We searched for the strain along [001] under uniaxial stress that brings the volume per atom of HfPtSi (half-Heusler) to 18.94 Å³ within 0.01 Å³, using PBE in VASP 6.6.1. We can run at 0, +1, +2 and +3 % and at no other setting.

The run at 0 % comes first and gives 18.88 Å³.

The current value is too low. Stretching a crystal usually gives it more volume, so +1 % is the next choice, and it gives 18.93 Å³.

The result is within tolerance, which ends the search after two runs.